# Finding a target Fermi velocity among crystals that contain copper

Among 9 crystals that contain copper, I searched for a Fermi velocity of 12.3 ×10⁵ m/s within 0.4 ×10⁵ m/s, running r2SCAN+D3(BJ) in VASP for one candidate at a time. All calculations use structures relaxed previously with PBE. Candidates with their known mean atomic mass:

| candidate | mean atomic mass (u) |
|---|---|
| AlCu (R-3m) | 45.3 |
| InCu (R-3m) | 89.2 |
| NaCuF2 (P4/mmm) | 31.1 |
| InCu (P3m1) | 89.2 |
| ZnCu (CsCl type) | 64.5 |
| ZnCuSe2 (R3m) | 71.7 |
| ZnCuSeS (P3m1) | 60.0 |
| Zn2CuAu (Heusler) | 97.8 |
| CuO (P4_2/mmc) | 39.8 |

Among crystals that contain copper, a higher mean atomic mass has mostly gone with a higher Fermi velocity in earlier results, so the search uses that. The calculated Fermi velocity of CuO, the first candidate, is 3.0 ×10⁵ m/s. Below target, so the next candidate has a higher mean atomic mass: InCu (R-3m) at 89.2 u. It gives 12.4 ×10⁵ m/s. That is close enough to 12.3 ×10⁵ m/s to be within the tolerance, so this crystal is the one sought.